For LaYO3 (P3m1), the task is to find the biaxial strain in the (0001) plane at which the volume per atom equals 14.34 Å³ to within 0.02 Å³. The runs below are PBEsol calculations done in VASP 6.6.1. Keep in mind that the settings are fixed in advance. Only -3.6, -2.4, -1.2 and 0 % can be used.

At -3.6 %, the first run gives a value of 14.17 Å³. To correct a value that is too low, we use the fact that stretching a crystal usually gives it more volume. This leads to -1.2 %, and the run gives 14.48 Å³.

The last two runs define a straight line, which crosses the target at about -2.3 %. At -2.4 %, the nearest available setting, the result is 14.33 Å³. This is within the tolerance, so the search ends after three runs.